Which biaxial strain in the (001) plane brings the band gap of Na2TaNbO6 (P4/mmm) to 2.48 eV, within 0.02 eV, can be answered with LAK calculations in VASP, and that is what was done here. The crystal structures were relaxed beforehand with PBEsol. Runs are only possible at -4.5, -3, -1.5 and 0 %, so the answer has to come from one of those settings.

Starting at 0 %, the calculation yields 2.30 eV. The first run used the setting at the very end of the range, and its result was too low, so the search continued with the settings on the only side left, beginning with -3 %. It gave 2.45 eV. Since the value moved the right way but fell short, -4.5 % comes next and gives 2.53 eV. The search ends without a match. Between -4.5 % and -3 %, two adjacent settings, the result passes through 2.48 eV, but neither falls within the tolerance. The nearer of the two is -3 %, giving 2.45 eV, and a linear estimate places the target near -3.6 %.